Here 16 crystals that contain palladium are checked one at a time for a shear modulus of 14 GPa, to within 2 GPa, using SevenNet-0 in SevenNet.

We have the formation energy for all candidates from earlier calculations. They are listed here.

| candidate | formation energy (eV/atom) |
|---|---|
| SrCaInPd2 (Cc) | −0.689 |
| Pd2Si (Pnma) | −0.684 |
| CoNiPd2 (P-6m2) | 0.092 |
| Ni3Ag2PdSn2 (Pm) | −0.103 |
| NiPdSiGe (P4mm) | −0.343 |
| NiPd2PtGe4 (Pm) | −0.424 |
| Pd4Si3Ge (P2_1/m) | −0.531 |
| LiY3Zn2Pd2 (R-3m) | −0.423 |
| Fe2CoPd (P-6m2) | −0.005 |
| PdPtTe2 (P-3m1) | −0.345 |
| FePd (NiAs type) | −0.059 |
| Pd4SiGe (Pmn2_1) | −0.611 |
| Fe2PdPt (Pmmm) | −0.167 |
| Co3PdSi2Ge2 (Pm) | −0.420 |
| Fe2Ni2PdPt3 (Cmmm) | −0.140 |
| FeCoAuPd (Pmmm) | 0.083 |

Earlier results for crystals that contain palladium show that those with a higher formation energy mostly have a higher shear modulus. We use this to choose the next candidate.

The first candidate is FePd. Its shear modulus comes out at 47 GPa. The result is too high. We move to Pd4Si3Ge, whose formation energy is lower at −0.531 eV/atom, and get 26 GPa. That is above the target. A crystal with a lower formation energy should help, so SrCaInPd2 (−0.689 eV/atom) is next, giving 14 GPa. That matches 14 GPa within the tolerance, so this is our crystal.